We are looking for a crystal with a Fermi velocity of 3.69 ×10⁵ m/s, within 0.40 ×10⁵ m/s, among 13 crystals of two elements. The Fermi velocity of each candidate is calculated with LDA in Elk, one by one. Each candidate's mean atomic mass is known in advance, as the table shows:

| candidate | structure | mean atomic mass (u) |
|---|---|---|
| LaS | rock salt | 85 |
| ZrCu | CsCl type | 77 |
| TaC | rock salt | 96 |
| MnBi | NiAs type | 132 |
| LaSe | rock salt | 109 |
| BeAl | WC type | 18 |
| BeAl | CsCl type | 18 |
| CeTe | rock salt | 134 |
| NbC | rock salt | 52 |
| CeTe | CsCl type | 134 |
| NbAs2 | I4/mmm | 81 |
| NiO | zinc blende | 37 |
| MoP | I4_1md | 63 |

The choice is guided by a pattern seen earlier in crystals of two elements. Those whose mean atomic mass is higher mostly have a lower Fermi velocity. The first candidate is ZrCu, with a Fermi velocity of 3.14 ×10⁵ m/s. The result is below the target, so we turn to a crystal with a lower mean atomic mass, namely MoP (63 u), which gives 4.05 ×10⁵ m/s. This crystal fits the target of 3.69 ×10⁵ m/s, and the search ends here.